### The minimum direct gap of Mg2SiSnAs4 (I-4) as a function of biaxial strain in the (100) plane

This section reports on a search for the biaxial strain in the (100) plane at which Mg2SiSnAs4 (I-4) attains a minimum direct gap of 1.036 eV, with a tolerance of 0.010 eV. All runs use LDA in GPAW 26.7.0. Calculations can be carried out only at the following settings: -2, -1, 0, +1 and +2 %.

The initial run was made at -1 % and produced 1.124 eV. To determine the direction of change, given that the value is too high, a second run was made at 0 %. It produced 1.089 eV. The last step went in the right direction but not far enough, so the next run was made further on, at +2 %. It gave 0.909 eV. A linear estimate from the last two results places the target at about +0.6 %. The run was made at +1 %, the closest setting available, and yielded 1.035 eV. This value agrees with the target of 1.036 eV within the tolerance, and the search ends here.